Picking out one of the crystals that contain indium by its shear modulus

Which of these 10 crystals that contain indium has a shear modulus of 27 GPa, within 1 GPa? We find out by calculating shear modulus for one candidate after another with PBEsol in VASP.

From earlier calculations we already know the formation energy for every candidate. The table lists them.

<table>
<tr><th>candidate</th><th>structure</th><th>formation energy (eV/atom)</th></tr>
<tr><td>InPd3</td><td>Cu3Au type</td><td>-0.440</td></tr>
<tr><td>ScAl2InN4</td><td>P2/m</td><td>-1.071</td></tr>
<tr><td>AlIn5As2P4</td><td>Pmm2</td><td>-0.245</td></tr>
<tr><td>Ga3InSbAs2P</td><td>Pmm2</td><td>-0.232</td></tr>
<tr><td>In3NiPd</td><td>P3m1</td><td>-0.340</td></tr>
<tr><td>AlGaIn2Sb4</td><td>I-42m</td><td>-0.082</td></tr>
<tr><td>AlGa2InSb3P</td><td>Pm</td><td>-0.111</td></tr>
<tr><td>In5As4P</td><td>I-4m2</td><td>-0.187</td></tr>
<tr><td>AlInAs2</td><td>Pmn2_1</td><td>-0.305</td></tr>
<tr><td>InCd2AgSe4</td><td>I-42m</td><td>-0.464</td></tr>
</table>

Earlier results for crystals that contain indium show that those with a higher formation energy mostly have a lower shear modulus. We can use that to guide the choice.

Our first calculation is for InPd3, and it gives 49 GPa.

Too high. Next is AlIn5As2P4, whose formation energy is higher at -0.245 eV/atom, and it gives 32 GPa.

From a straight line through the last two results, the target sits at about -0.188 eV/atom in formation energy. Nearest of the remaining candidates is In5As4P (-0.187 eV/atom), which gives 27 GPa.

That matches the target of 27 GPa within the tolerance, so this crystal is the one we wanted.